Setting the pressure for a given lattice parameter c of LaVO4 (I4_1/amd)

The lattice parameter c of LaVO4 (I4_1/amd) is to be brought to 6.549 Å, within 0.002 Å, by choice of the pressure. Runs at several settings are calculated with TPSS in VASP 6.6.1. No settings other than 0, 1.5, 3 and 4.5 GPa are accessible for the runs.

A first run at 0 GPa gives 6.562 Å. Because pressure usually shortens the lattice parameters, a value that is too high indicates on which side the next setting should lie. The setting 3 GPa was taken and yielded 6.534 Å. Linear estimation from the last two runs points to about 1.4 GPa, so 1.5 GPa is used as the nearest setting. This yields 6.548 Å. The target of 6.549 Å is reached within the tolerance. No further settings were tried.